Screening of crystals that contain cadmium for a target effective electron mass

The objective was an effective electron mass of 0.769 mₑ, within 0.010 mₑ, from one of 14 crystals that contain cadmium. Candidates were calculated one after another in the unnamed plane-wave code with r2SCAN.

Earlier calculations had given the following values of band gap for the candidates.

```
candidate            band gap (eV)
La2CdSiO6 (R-3)                4.4
Mg4BeCdTe6 (Cm)                2.8
Zn5Cd2Te6S (R3m)               0.7
ZnCd5Se3S3 (P3m1)              1.1
CdHgSnSe3 (P3m1)               0.5
Mg2ZnCdSe4 (P3m1)              1.9
Zn4Cd8Te4Se5S3 (P1)            1.2
Cd6SeS5 (Cm)                   1.4
Mg2ZnCdO4 (Amm2)               2.0
Zn2CdHgSe4 (R3m)               0.5
AlGa2Cd3Sb3Te3 (Cm)            0.6
Ba4CdO5 (I4/m)                 2.7
Cd5HgTe4Se2 (P3m1)             0.4
Al2Cd3SnO8 (Cm)                1.4
```

Previous results for crystals that contain cadmium had shown that a larger band gap was mostly accompanied by a larger effective electron mass, and the next pick was based on this. The search started with ZnCd5Se3S3, which gave 0.125 mₑ. The value was below the target. La2CdSiO6 followed, with a larger band gap of 4.4 eV, and yielded 0.768 mₑ. This crystal fulfilled the target, 0.769 mₑ, and the search ended after two runs.